Search for a target band gap among crystals of four elements

The band gap of 9 crystals of four elements is calculated one candidate at a time, with MS2 in VASP 6.6.1, until one comes within 0.20 eV of 4.97 eV. The structures used here had been relaxed previously with a separate method, PBEsol.

For each candidate, the mean atomic mass is known in advance. The values are:

```
candidate    structure  mean atomic mass (u)
YGa2InO6         P-3m1                 43.92
KLi4TaO5           P-1                 29.80
Na2YTe2F          Cmmm                 68.18
Li2YTe2F          Cmmm                 62.83
Ta2CrWN4          Pmm2                 81.72
Sr2ZrHfO6       P4/mmm                 54.09
Co2NiMo2Si4       P3m1                 53.42
LiGaTeS            R3m                 59.08
Hf2GaAgO6       P4/mmm                 63.06
```

Earlier results for crystals of four elements show that a higher mean atomic mass mostly goes with a smaller band gap. This tendency guided the choice of candidates. The first candidate is Li2YTe2F, with a calculated band gap of 0.73 eV. The result lies below the target, so KLi4TaO5, whose mean atomic mass is lower at 29.80 u, is calculated next. It yields 4.85 eV. As the result lies within the tolerance, the search ended with this crystal.